The task: among 9 crystals of space group P6_3/mmc, find one whose formation energy is -0.759 eV/atom, within 0.040 eV/atom. We run r2SCAN+D3(BJ) in GPAW for one crystal at a time. The table below lists the volume per atom for every candidate, taken from earlier calculations.

| candidate | volume per atom (Å³) |
|---|---|
| TiTe2 | 27.613 |
| GaTe | 30.272 |
| BiI | 46.172 |
| TaS2 | 19.514 |
| InS | 26.265 |
| MoS2 | 17.863 |
| ScHO2 | 9.933 |
| TiSe2 | 22.053 |
| TiS2 | 19.172 |

To choose, we use what earlier results show for crystals of space group P6_3/mmc. Those with a larger volume per atom mostly have a higher formation energy as well.

Our first calculation is for TiSe2. It gives -1.167 eV/atom. We are below the target. So we look for a larger volume per atom. InS, at 26.265 Å³, gives -0.768 eV/atom. This is the crystal we were looking for.